Searching sheets that contain bismuth for a target minimum direct gap

The search covers 10 sheets that contain bismuth and seeks a minimum direct gap of 1.25 eV, within 0.04 eV. The minimum direct gap of each candidate is calculated separately with PW91 in SIESTA.

Earlier calculations give the mean nearest-neighbour distance of each candidate, listed in the following table.

```
candidate   mean nearest-neighbour distance (Å)
InSnBiSe4                                 2.899
AlBi2SbTe6                                2.960
ScBi2SbTe6                                3.003
GeBi2Te4                                  3.077
BiSbTe2Se                                 3.030
SnBiSbSe4                                 2.940
BiI3                                      3.133
InBi2SbTe6                                3.053
GaBi2SbTe6                                2.966
BiTeI                                     3.162
```

Within sheets that contain bismuth, earlier results link a larger mean nearest-neighbour distance to a larger minimum direct gap in most cases. The candidates are chosen accordingly.

The calculation for BiSbTe2Se, taken first, yields 1.06 eV. To raise the value, the next candidate is InBi2SbTe6, with a larger mean nearest-neighbour distance of 3.053 Å. Its result is 0.87 eV. The value for InBi2SbTe6 departs from the expected trend and moves away from the target. This shows that the mean nearest-neighbour distance is not the sole influence. The search continues. Because the result is too low, BiI3 is calculated next. Its mean nearest-neighbour distance of 3.133 Å is larger, and it yields 2.65 eV. The last two results, joined by a straight line, point to a mean nearest-neighbour distance of about 3.070 Å. GeBi2Te4, with 3.077 Å, is the closest remaining candidate and gives 1.24 eV. The crystal therefore meets the requirement, and no further candidate is examined.